### Finding the share of Si replaced by Sn that gives Si (I4/mmm) a target density

The goal is a density of 4.229 g/cm³, within 0.200 g/cm³, for Si (I4/mmm), and the setting we vary is the share of Si replaced by Sn. All runs use r2SCAN in the unnamed plane-wave code. Only the settings 0, 25, 50, 75 and 100 % are available for runs, so the search is limited to these.

The search begins at 100 %, where the value is 5.262 g/cm³. Since the extreme setting we began with gave a value that was too high, the search could only proceed in one direction. Running 75 % next gave 4.855 g/cm³. A linear estimate based on the last two runs suggests about 37 %, so the next run is at 25 %, which comes out at 3.408 g/cm³. The linear estimate from the last two runs is about 53 %. The closest setting we can use is 50 %, which yields 4.256 g/cm³. This lies within the tolerance of the target, so the search ends here, after four runs.